Among 11 crystals that contain cadmium, we looked for one with an effective electron mass of 0.208 mₑ, within 0.010 mₑ. The effective electron mass was calculated with MS2 in GPAW, candidate by candidate. Earlier calculations gave the band gap of each candidate. The table lists them.

| candidate | band gap (eV) |
|---|---|
| CdSiAs2 (I-42d) | 1.19 |
| BeCdSeS (R3m) | 2.31 |
| ZnCdSeS (R3m) | 1.48 |
| KCdF3 (cubic perovskite) | 3.29 |
| In2CdS4 (spinel) | 1.73 |
| Zn5CdSe2S4 (P3m1) | 1.74 |
| CdTe (zinc blende) | 1.02 |
| Cd4TeSeS2 (Cm) | 0.78 |
| Cd2PbSe3 (I-4m2) | 1.16 |
| MgCdSeS (R3m) | 2.13 |
| AlGaCdTe4 (I-4) | 1.74 |

For crystals that contain cadmium, earlier data linked band gap and effective electron mass. A larger band gap mostly came with a larger effective electron mass. That guided which candidate we tried.

A first calculation on Cd4TeSeS2 gave an effective electron mass of 0.112 mₑ. Below the target. A crystal with a larger band gap was needed. We took CdSiAs2 (1.19 eV), which gave 0.084 mₑ. The value for CdSiAs2 went the wrong way. Band gap did not explain everything. We kept searching. Since that is too low, Zn5CdSe2S4, with a larger band gap of 1.74 eV, is next. Result: 0.158 mₑ. From the last two results, a straight line pointed to a band gap near 2.11 eV. We took MgCdSeS, whose band gap was 2.13 eV. It gave 0.192 mₑ. Fitting a straight line to the last two results gave a band gap of about 2.31 eV. The next run was on BeCdSeS, with 2.31 eV. The value was 0.211 mₑ. The crystal matched the target. We stopped here.